The lattice parameter c of Cd3SnTe2S2 (P4/mmm) should reach 11.84 Å within 0.01 Å. The pressure is varied to find the point. Method: r2SCAN, program: VASP 6.6.1. The choice is limited to 0, 0.5, 1 and 2 GPa. Runs at other settings are not possible.

Run 1, at 0 GPa: 11.92 Å. The result is too high. From physics, pressure usually shortens the lattice parameters. That points to 0.5 GPa as the next setting. 0.5 GPa gives 11.88 Å.

A straight line through the last two runs reaches the target at about 1.00 GPa. The nearest available setting is 1 GPa. It gives 11.84 Å. This lies within the tolerance. The search ends.